### Finding the shear strain between [010] and [100] that gives SiGe (Pmma) a chosen minimum direct gap

We want to know the shear strain between [010] and [100] at which SiGe (Pmma) has a minimum direct gap of 1.091 eV, to within 0.009 eV. The runs below were done with mBJ in VASP. All crystal structures were first relaxed with PBE, and the calculations were then done on those structures. Calculations are available only at the following settings: 0, +1.8, +3.6 and +5.4 %.

Starting at +3.6 %, we obtain 1.162 eV. That is too high, and one run alone does not show which way to go, so a second run is made at +5.4 %. It gives 1.095 eV. This is within the tolerance, so the search stops here.